My aim in this section is to find the biaxial strain in the (001) plane at which CoNiIrSi6 (I4mm) attains a density of 6.372 g/cm³, to within 0.010 g/cm³. The calculations were done with PBE, using GPAW 26.7.0. Calculations are available only at the following settings: -3, -1.5, 0, +1.5 and +3 %.

I started the search at 0 %, where the value comes out as 6.314 g/cm³. The value so far is too low. Since stretching a crystal usually lowers its density, I move to -1.5 %, which gives 6.378 g/cm³. The result falls within the tolerance, and two runs were enough to reach it.